We have 13 crystals that contain silver and want one whose mean nearest-neighbour distance is 2.68 Å, give or take 0.03 Å. The mean nearest-neighbour distance is calculated with vdW-DF-cx in SIESTA, one candidate at a time. For guidance we have the mean atomic mass of all candidates, as follows:

| candidate | structure | mean atomic mass (u) |
|---|---|---|
| Ni3Ag3Sn2 | P4mm | 92 |
| GaAgSeS | I2_12_12_1 | 72 |
| InAg9AuGe | Pm | 113 |
| AlAgNCl | R3m | 46 |
| Na2AgPdF6 | Fm-3m | 37 |
| Ag5Au4Sn3 | P3m1 | 140 |
| LaYAg2W4O16 | C2 | 60 |
| CsAgF3 | I4/mcm | 60 |
| Cu3Ag3Sn2 | Pmm2 | 94 |
| Ag3SBr | R3 | 87 |
| InCuAgRh | Pmmm | 97 |
| InNiCuAg | Pmmm | 86 |
| AgAuF4 | I4/mcm | 63 |

We lean on earlier results for crystals that contain silver, in which a higher mean atomic mass mostly goes together with a larger mean nearest-neighbour distance.

The first candidate is InAg9AuGe, and it gives 2.88 Å.

Too high. Going to a lower mean atomic mass, we tried InCuAgRh (97 u) and got 2.72 Å.

The result is above the target, so the next pick has a lower mean atomic mass. That is Cu3Ag3Sn2, with 94 u, and it gives 2.77 Å.

The rule of thumb did not hold for Cu3Ag3Sn2, whose result is further from the target. Other factors besides the mean atomic mass play a part, so we keep going. To bring the value down to the target, we chose a crystal with a lower mean atomic mass, namely InNiCuAg at 86 u. The result is 2.66 Å.

With that, we have found the crystal we wanted, and no further candidates need checking.